Take 9 crystals with the zinc-blende structure. We look for a volume per atom of 21.51 Å³, with a tolerance of 0.60 Å³. We calculate one crystal after another with r2SCAN+SOC in the unnamed code. One thing is known in advance: the mean atomic mass. This table gives it for each candidate.

| candidate | mean atomic mass (u) |
|---|---|
| HgTe | 164.1 |
| WN | 98.9 |
| ZnTe | 96.5 |
| GeSn | 95.7 |
| SiGe | 50.4 |
| CdTe | 120.0 |
| HgS | 116.3 |
| InSb | 118.3 |
| PbS | 119.6 |

Earlier results give us a hint for crystals with the zinc-blende structure. Those with a higher mean atomic mass mostly have a larger volume per atom as well. We let this guide the choice.

We start with GeSn. The result is 28.76 Å³. Too high. We move to SiGe, whose mean atomic mass is lower at 50.4 u. That gives 21.31 Å³. This is close enough to 21.51 Å³. So this crystal is the one we wanted.